The aim is to find, among 9 films with (110) faces, one with an ionisation energy of 5.5 eV within 0.2 eV. Candidates are calculated one by one using LDA in Quantum ESPRESSO. Each candidate's band gap has already been calculated. The values are summarised in the table below.

| candidate | crystal structure | film | band gap (eV) |
|---|---|---|---|
| ScAlN2(110) | P4/mmm | 8.5 Å | 1.22 |
| Pb5SeS4(110) | I4/mmm | 8.8 Å | 0.70 |
| Si4SeO7(110) | – | 12 Å, Se at the surface | 2.44 |
| SiO2(110) | rutile | 8.8 Å | 3.65 |
| Sc3AlInN5(110) | I4mm | 6.6 Å | 1.08 |
| CdO(110) | – | 14 Å, Cd at the surface | 0.25 |
| TiO2(110) | C2/m | 10.6 Å | 2.82 |
| MgV2O6(110) | C2/m | 6.4 Å | 2.64 |
| KNa2TlH4(110) | – | 10 Å, Tl at the surface | 1.39 |

The choice of candidate is guided by earlier results for films with (110) faces: in these, the band gap and ionisation energy mostly rise together, so a larger band gap points to a higher ionisation energy.

The first candidate is TiO2(110), with a calculated ionisation energy of 7.6 eV.

Since the value is too high, KNa2TlH4(110) is tried next because of its smaller band gap of 1.39 eV. Its result is 3.7 eV.

From the last two results, a linear estimate places the target at about 2.05 eV in band gap. Among those left, Si4SeO7(110) is nearest, with 2.44 eV, and returns 6.8 eV.

The search ends here without a match. On the basis of the results so far and the rule guiding the search, the wanted crystal should have a band gap between 1.39 eV and 2.44 eV, but none of the candidates not yet calculated falls in that range. The closest result was that of Si4SeO7(110), at 6.8 eV.